The task is to pick from 10 crystals that contain magnesium the one whose bulk modulus comes within 4 GPa of 44 GPa. Calculations with PBE in VASP are run for one candidate at a time. For each candidate, the mean nearest-neighbour distance has been calculated before, and we gather these values in the table below.

| candidate | mean nearest-neighbour distance (Å) |
|---|---|
| MgHfAs2 (I-42d) | 2.6103 |
| MgPbO3 (R3c) | 2.0978 |
| Mg3Zn2O5 (C2/m) | 2.1295 |
| MgCuSn (half-Heusler) | 2.7054 |
| LiMg2Hg (Heusler) | 2.9371 |
| Mg3ZnSe4 (Pm-3m) | 2.7372 |
| MgCdGe2As4 (I-4) | 2.5226 |
| Mg4HfN4 (P-43m) | 2.1182 |
| LiMgSb (half-Heusler) | 2.7625 |
| MgGa2P2 (P6_3/mmc) | 2.4919 |

For crystals that contain magnesium, earlier results indicate that mean nearest-neighbour distance and bulk modulus mostly run against each other. A larger mean nearest-neighbour distance tends to mean a smaller value of bulk modulus, and we let this steer the search. The first candidate is MgCuSn, and its bulk modulus comes out as 64 GPa. The value lies above the target, so the next candidate should have a larger mean nearest-neighbour distance. We take LiMg2Hg, with 2.9371 Å, and obtain 43 GPa. This is the crystal we were looking for, and it took two runs to find it.